Adjusting the uniaxial stress of BiClO (P4/nmm) by varying the strain along [001] under uniaxial stress

A search was made for the strain along [001] under uniaxial stress at which the uniaxial stress of BiClO (P4/nmm) equals 0.559 GPa to within 0.060 GPa, using MACE-MPA-0+D3(BJ) as implemented in MACE 0.3.16. Calculations are available only at -2, -1, +1 and +2 %, so the search is confined to these settings.

At +2 %, the initial run yields 0.675 GPa.
Because more stretching needs more tensile stress, a result that is too high points to the side of the range where +1 % lies, and the run at that setting gave 0.363 GPa.
The neighbouring settings +1 % and +2 % enclose the target of 0.559 GPa, yet both results miss it by more than the tolerance. The best available choice is therefore +2 %, which gives 0.675 GPa. A straight line between the two results meets the target near +1.6 %.